**The density of crystals that contain gold and the choice of one crystal to match a target**

The exercise asked which of 12 crystals that contain gold had a density of 20.82 g/cm³, within 0.30 g/cm³. The density was calculated with EAM in LAMMPS 22 Jul 2025, one candidate at a time.

The table below listed the candidates with their mean atomic mass, which was known before the search began.

| candidate | structure | mean atomic mass (u) |
|---|---|---|
| AgAu | P3m1 | 152 |
| Cu5Au | P2/m | 86 |
| AuPd4 | R-3m | 125 |
| Ni3Au2 | R-3m | 114 |
| Fe3Au5 | P2/m | 144 |
| AuPt2 | I4/mmm | 196 |
| Ag5Au3 | Pm | 141 |
| NiAgAuPd | Cm | 117 |
| Ni3Au | R-3m | 93 |
| Au6Pt6WMo3 | I4mm | 176 |
| Au6Pt6W3Mo | I4mm | 187 |
| AuPd2 | Immm | 137 |

Earlier data on crystals that contain gold showed a higher mean atomic mass mostly paired with a higher density. The next candidate was chosen with this in mind.

The first candidate was Ni3Au, whose density came out as 12.15 g/cm³. The last value fell short of the target, so Au6Pt6W3Mo, with its higher mean atomic mass of 187 u, was calculated next, giving 18.67 g/cm³. Since the value was below the target, the search moved to a higher mean atomic mass with AuPt2, at 196 u, which gave 20.61 g/cm³. This crystal fell within the tolerance, so the search was complete after three runs.